# Screening crystals that contain potassium for a given formation energy

The aim is to find, among 11 crystals that contain potassium, one whose formation energy equals −1.31 eV/atom within 0.09 eV/atom. Candidates are calculated one at a time with r2SCAN, using VASP 6.6.1. Earlier calculations give the mean nearest-neighbour distance for every candidate, as listed in the following table.

```
candidate,structure,mean nearest-neighbour distance (Å)
K2PbBr6,P4/mnc,2.888
Rb2KScF6,I4/m,2.247
KAgGeF6,F-43m,2.010
KSb,P2_1/c,3.214
Cs3KAu4,Im-3m,3.646
KZn2,cubic Laves,3.089
K2Sn2O3,R-3m,2.310
K2GeBr6,P4/mnc,2.706
K3NaTe2O6,P-3,2.145
K2SnBr6,P4/mnc,2.808
K2PbPBr,Cmmm,2.986
```

The choice of candidates follows a trend from earlier results for crystals that contain potassium: a larger mean nearest-neighbour distance mostly comes with a higher formation energy.

We start with K3NaTe2O6, which gives −1.66 eV/atom. Since the result falls short of the target, the next candidate has a larger mean nearest-neighbour distance. This is K2Sn2O3 (2.310 Å), which gives −1.63 eV/atom. To raise the result, we select K2GeBr6, with a larger mean nearest-neighbour distance of 2.706 Å. Its value is −1.34 eV/atom. With a result matching −1.31 eV/atom, this crystal is the one sought, identified after three runs.